For TaN (WC type), the question is at which thickness of a film with (11-20) faces the density of states near the Fermi level reaches 1.045 states/eV per atom, within 0.030 states/eV per atom. Calculations with r2SCAN+rVV10 in VASP answer it one run at a time. These calculations start from structures that had already been relaxed, using r2SCAN rather than the method applied here. It helps to keep in mind that the calculations cover just 4.4, 5.9, 7.3 and 8.8 Å, and nothing beyond these settings.

A first calculation at 8.8 Å yields 0.488 states/eV per atom. The first run already used a setting at one end of the available range, and its result came out too low. That leaves only settings on one side to try, so the next run uses 7.3 Å. It gives 0.503 states/eV per atom. Still short of the target, we push on to 4.4 Å. The run there yields 1.028 states/eV per atom. This result is within the tolerance, which brings the search to an end.

For reference, all the runs mentioned so far are collected here in the order they were made.

\begin{tabular}{lr}
\hline
thickness (Å) & DOS within 0.2 eV of the Fermi level (states/eV per atom) \\
\hline
8.8 & 0.488 \\
7.3 & 0.503 \\
4.4 & 1.028 \\
\hline
\end{tabular}